For MoO3 (Cmcm), the pressure required for a lattice parameter a of 3.7662 Å within 0.0010 Å is located by successive optB88-vdW runs in CP2K. Calculations are available only at the following settings: 0, 1, 2 and 4 GPa.

At 2 GPa, the initial calculation yields 3.7770 Å.

The current value is too high. Since pressure usually shortens the lattice parameters, the next run uses 4 GPa and gives 3.7658 Å. This meets the target of 3.7662 Å within tolerance, and the search stops.